Which of 12 crystals that contain aluminium has an estimated Vickers hardness of 4.99 GPa, within 0.10 GPa? The estimated Vickers hardness is calculated for one candidate at a time, with PBE in VASP. For each candidate, the formation energy is already known from earlier calculations. The values are:

```
candidate    structure  formation energy (eV/atom)
AlIn2As2P        I-4m2                     -0.3092
Al3PN2            P3m1                     -0.8389
Al2Ga3InSb6       P3m1                     -0.1439
AlGa3SbP3         Amm2                     -0.3148
Al7As5P2           R3m                     -0.5216
AlIn3Sb2P2        Amm2                     -0.1625
Al4Sb3P          P-43m                     -0.2315
Al2SbAs           Pmm2                     -0.2987
AlIn3P4          P-43m                     -0.3224
GaAlP2            P3m1                     -0.5182
AlGa4Sb5          Imm2                     -0.1609
GaAlAs2           P3m1                     -0.4072
```

For crystals that contain aluminium, earlier results link formation energy and estimated Vickers hardness. A higher formation energy mostly means a lower estimated Vickers hardness. The next candidate is chosen on that basis. The first candidate is AlIn3P4. Its estimated Vickers hardness comes out as 5.20 GPa. The result is above the target. Al2SbAs has a higher formation energy (-0.2987 eV/atom) and is tried next. It gives 5.05 GPa. The target was 4.99 GPa. This crystal meets it. No further candidates are needed.